## Adjustment of the density of Nb2AsC (P6_3/mmc) through the biaxial strain in the (0001) plane

Calculations with PBEsol, performed in the unnamed plane-wave code, are used to find the biaxial strain in the (0001) plane that brings the density of Nb2AsC (P6_3/mmc) to 7.955 g/cm³ within 0.020 g/cm³. Runs are possible at -2.4, -1.2, 0, +1.2 and +2.4 % only, and no other settings were considered.

A first run at -1.2 % gives 8.162 g/cm³. The last value was found to be too high. This points to the side of 0 %, because stretching a crystal usually lowers its density, and a value of 8.070 g/cm³ was obtained with that setting. A straight line through the last two results reaches the target at about +1.5 %. The nearest available setting, +1.2 %, gives 7.966 g/cm³. This is within the tolerance of the target, 7.955 g/cm³, and the search was ended after three runs.